Biaxial strain in the (0001) plane needed for the target volume per atom of SnSiO4 (P312)

This report tracks a search for the biaxial strain in the (0001) plane that brings the volume per atom of SnSiO4 (P312) to 20.950 Å³ within 0.090 Å³, using rigid-ion Morse in LAMMPS. Runs are possible only at -3, -1.5, 0, +1.5 and +3 %.

Run 1 at 0 % gives 20.239 Å³. The value so far is too low. Since stretching a crystal usually gives it more volume, the next run used +1.5 %, which gave 20.686 Å³. By a straight line through the last two points, the target lies near +2.4 %. At +3 %, the closest available, the result is 21.140 Å³. The search ends without a match. Between the neighbouring settings +1.5 % and +3 % the result crosses 20.950 Å³, but neither falls within tolerance. +3 % comes closest, with 21.140 Å³, and a straight line between the two gives about +2.4 %.